Candidates among crystals of three elements for a set transverse speed of sound

Which of 12 crystals of three elements has a transverse speed of sound of 4.535 km/s, within 0.100 km/s? The transverse speed of sound is calculated for one candidate at a time with PBEsol in SIESTA. The table lists the mean nearest-neighbour distance of each candidate, taken from earlier calculations.

```
candidate,mean nearest-neighbour distance (Å)
Sc3InN4 (P4/mmm),2.225
TiMoN2 (P-3m1),2.131
ScInN2 (P4/mmm),2.286
VGaFe2 (Heusler),2.453
LiZnSb (half-Heusler),2.722
K2Na3Cl5 (I4/mmm),2.824
Li2TlPb (Heusler),3.008
CsNa3Cl4 (Pm-3m),3.093
In4Sb3P (P-43m),2.693
In2SbP (P3m1),2.638
K2PdF6 (Fm-3m),2.137
ZrTaC2 (P4/mmm),2.264
```

Among crystals of three elements, a larger mean nearest-neighbour distance has mostly gone with a lower transverse speed of sound in earlier results, and the search uses this.

We begin with TiMoN2. Its transverse speed of sound comes out as 5.605 km/s.

Since the value exceeds the target, we pick VGaFe2, with a larger mean nearest-neighbour distance of 2.453 Å. Its result is 3.913 km/s.

A straight line through the two latest results reaches the target at a mean nearest-neighbour distance near 2.335 Å. ScInN2 has the closest mean nearest-neighbour distance of the remaining crystals, 2.286 Å, and yields 4.314 km/s.

A linear estimate from the last two results places the target near a mean nearest-neighbour distance of 2.194 Å. The closest candidate left is Sc3InN4, at 2.225 Å, which yields 5.059 km/s.

A straight line through the last two results puts the target at a mean nearest-neighbour distance of about 2.268 Å. Of the remaining candidates, ZrTaC2 comes nearest (2.264 Å) and gives 4.518 km/s.

That matches the target of 4.535 km/s, and the search among the crystals stops here.